The search covers 16 crystals that contain titanium and stops at one whose maximum zone-centre phonon frequency without LO shift is 318.57 cm⁻¹, within 20.00 cm⁻¹. Calculations use PET-OMat-S in UPET, one candidate per run. Earlier calculations provide the volume per atom for the candidates as follows.

| candidate | volume per atom (Å³) |
|---|---|
| TiWGe2 (Pmm2) | 15.897 |
| Ti2SnB (P6_3/mmc) | 16.163 |
| NaTiNCl (R3m) | 15.249 |
| TiCu (WC type) | 14.365 |
| Hf2TiSi6 (C222) | 15.624 |
| TiNb2CN2 (I4mm) | 10.796 |
| HfTi2WO8 (C222) | 12.928 |
| Ti3Nb2WN6 (Cmmm) | 10.273 |
| ZrHf2TiN4 (I4/mmm) | 11.338 |
| CaTiCuH6 (F-43m) | 10.976 |
| La2TiFeO6 (Fm-3m) | 12.024 |
| TiCoN2 (P3m1) | 9.900 |
| TiWCS (P-6m2) | 12.675 |
| TiVSi2 (Cmmm) | 13.845 |
| Li2TiPbSe4 (Pmm2) | 23.169 |
| Ti2SnPbO6 (P4/mmm) | 12.418 |

Earlier results for crystals that contain titanium show that those with a larger volume per atom mostly have a lower maximum zone-centre phonon frequency without LO shift. The search uses this to choose the next candidate.

First calculated is NaTiNCl. Its maximum zone-centre phonon frequency without LO shift comes out as 429.53 cm⁻¹.

To lower the result, the search moves to a larger volume per atom, choosing Ti2SnB (16.163 Å³). Its result is 590.75 cm⁻¹.

Against expectation, Ti2SnB moves the result away from the target. Since volume per atom does not account for everything, the search proceeds. With the value too high, Li2TiPbSe4 follows, with a larger volume per atom of 23.169 Å³. It yields 307.37 cm⁻¹.

This crystal meets the target of 318.57 cm⁻¹, found after three runs.